**Setting the strain along [010] under uniaxial stress to reach a target transverse strain in ZrTiO4 (Cm)**

This section finds the strain along [010] under uniaxial stress that gives ZrTiO4 (Cm) a transverse strain of 0.232 %, within 0.050 %. All runs used rigid-ion Morse as implemented in LAMMPS 22 Jul 2025. Only -1.6, -0.8, +0.8 and +1.6 % are available as settings for the runs.

A first calculation at +1.6 % yields -0.420 %.

It is known that a crystal that is stretched in one direction usually shrinks across it. The result so far was too low, so the next setting was -0.8 %. This gave 0.242 %.

The search stops here, since the result matches 0.232 % within the tolerance.

From interpolation between the runs, we estimate that 0.232 % is met exactly at about -0.764 %.